Which of 10 films with (11-20) faces that contain gold has a density of states near the Fermi level of 0.28 states/eV per atom, within 0.02 states/eV per atom? To answer this, we run PBE calculations in VASP, one candidate at a time. From earlier calculations, I already know the mean nearest-neighbour distance of every candidate:

```
candidate	crystal structure	film	mean nearest-neighbour distance (Å)
In4CoAu(11-20)	R-3m	4.5 Å	2.6568
AgAu(11-20)	–	9 Å, Ag at the surface	2.8437
GaAuAsP(11-20)	R3m	3.9 Å	2.3537
CoAuSi4(11-20)	R-3m	3.9 Å	2.2914
SrAu2(11-20)	P6/mmm	4.8 Å	3.0123
InNiAuSn(11-20)	P3m1	8.4 Å	2.5992
Ag2Au3Pd(11-20)	–	9 Å, Pd at the surface	2.7963
ScGaAu(11-20)	P6_3mc	4.4 Å	2.7891
AuPd(11-20)	R-3m	7.2 Å	2.7758
Cd2AgAuSb2(11-20)	R3m	9.4 Å	2.8423
```

The choice follows a trend from earlier results. In films with (11-20) faces that contain gold, the density of states near the Fermi level is mostly lower when the mean nearest-neighbour distance is larger.

We begin the search with Cd2AgAuSb2(11-20). Its density of states near the Fermi level comes out as 0.35 states/eV per atom. With the result above the target, we turn to a larger mean nearest-neighbour distance. The candidate AgAu(11-20) has a mean nearest-neighbour distance of 2.8437 Å and gives 0.32 states/eV per atom. This is above the target, so we pick a crystal with a larger mean nearest-neighbour distance next: SrAu2(11-20), with a mean nearest-neighbour distance of 3.0123 Å. It gives 0.27 states/eV per atom. That is close enough to 0.28 states/eV per atom, and the search ends with this crystal.